Of 10 crystals that contain indium, one is sought whose effective hole mass is 0.383 mₑ, within 0.020 mₑ. Runs use PBEsol in SIESTA, one candidate after another.

The table lists the band gap for each candidate, taken from earlier calculations.

| candidate | structure | band gap (eV) |
|---|---|---|
| AlGaIn5BP8 | Pm | 0.48 |
| In2CdSe3S | P1 | 0.94 |
| Ga2In3As2P3 | Cm | 0.38 |
| Sc3AlInN5 | Cm | 1.18 |
| Al2InSbAs2 | Imm2 | 0.49 |
| YGaInN3 | Cm | 1.78 |
| InB3P4 | I-42m | 0.53 |
| InHF2 | P4/mmm | 0.75 |
| Al2InBN4 | P-42m | 2.06 |
| Ga3InN4 | P3m1 | 0.68 |

Earlier results suggest a rule for crystals that contain indium. Those with a larger band gap mostly show a larger effective hole mass, and the next candidate is picked accordingly. AlGaIn5BP8 is calculated first and gives 0.174 mₑ. The result falls short. Choosing a larger band gap leads to InHF2 (0.75 eV), which gives 0.580 mₑ. A straight line through the two latest results meets the target at a band gap of about 0.62 eV. Ga3InN4 (0.68 eV) is the nearest still untried, and it gives 0.370 mₑ. This is the crystal in question, and the search ends.